The aim is to find the share of Ga replaced by Hg that brings the lattice parameter c of Ga3AsP2 (Cm) to 11.24 Å, to within 0.01 Å. Each run is a calculation with PBE in the unnamed code. Calculations are available only at 0, 5.56, 8.33 and 16.67 %.

The first run, at 16.67 %, gives 11.36 Å. The search began at the end of the range of settings, where the result came out too high. This leaves settings on one side only. With 8.33 % the calculation gives 11.31 Å. The last step helped but fell short, so 5.56 %, further on, comes next. It yields 11.24 Å. The result is within the tolerance, and with that the search is complete after three runs.